This entry records the search for a crystal, among 10 crystals that contain oxygen, with a mean nearest-neighbour distance of 1.8786 Å, within 0.0200 Å. The mean nearest-neighbour distance is calculated with PBE+D3(BJ) in CP2K, one candidate at a time.

The following table lists the candidates together with their mean atomic mass, which is already known.

```
candidate    structure  mean atomic mass (u)
Ba2SO           P4/mmm                  80.7
SiGeO4            Cmmm                  27.5
Mg2Zn3O5         I-4m2                  32.5
GaInCdO4           R3m                  51.6
Ga2O3             C2/m                  37.5
GeSnO4           I-4m2                  42.6
Ca12Si3GeO4       Pmm2                  35.1
CdSnO2            I4mm                  65.8
SrSn2PbO6         Pmm2                  62.8
ZnGeO3            C2/m                  37.2
```

In earlier results for crystals that contain oxygen, those with a higher mean atomic mass have, for the most part, a larger mean nearest-neighbour distance. The selection of candidates takes this into account.

The first candidate is GeSnO4, whose mean nearest-neighbour distance comes out as 1.9482 Å.

That is too high, so the next candidate has a lower mean atomic mass: Ga2O3, at 37.5 u. It gives 1.8877 Å.

The result is within the tolerance, and the search ends with this crystal.